Out of 13 films that contain aluminium, we look for a crystal whose surface energy comes to 0.939 J/m², allowing 0.070 J/m². Its surface energy is computed candidate by candidate with PET-OMat-S+D3(BJ) in UPET.

Earlier calculations give the mean nearest-neighbour distance of each candidate, and these values are listed in the table below.

| candidate | crystal structure | film | mean nearest-neighbour distance (Å) |
|---|---|---|---|
| GaAlSb2(11-20) | R3m | 4.4 Å | 2.63 |
| AlIn2AsP2(100) | Imm2 | 8.3 Å | 2.43 |
| AlGa3As2P2(010) | Cm | 5.9 Å | 2.38 |
| AlGaInN3(11-20) | P3m1 | 4.6 Å | 2.06 |
| AlCuTe2(110) | I-42d | 6.4 Å | 2.56 |
| Al2GaSbAs2(11-20) | P3m1 | 8.3 Å | 2.49 |
| Y3AlN4(11-20) | R-3m | 5.0 Å | 2.17 |
| Al3Ga2As3P2(100) | Imm2 | 4.0 Å | 2.36 |
| AlGaO3(100) | C2/m | 11.8 Å | 1.81 |
| AlGaS3(001) | C2/m | 13.8 Å | 2.27 |
| AlGa2Sb2As(010) | Imm2 | 8.6 Å | 2.56 |
| AlN(10-10) | P6_3/mmc | 17.2 Å | 1.89 |
| AlGaInSb3(010) | Imm2 | 6.7 Å | 2.71 |

For films that contain aluminium, earlier results suggest that the mean nearest-neighbour distance and the surface energy tend to move in opposite directions: a larger mean nearest-neighbour distance mostly comes with a lower surface energy. This guides the choice of candidates.

The search begins with AlIn2AsP2(100), which yields 0.851 J/m². Because the last value is too low, the next candidate should have a smaller mean nearest-neighbour distance. AlGa3As2P2(010), at 2.38 Å, is chosen and yields 0.975 J/m². Because this result meets the target of 0.939 J/m² within the tolerance, this crystal is the one the search was after.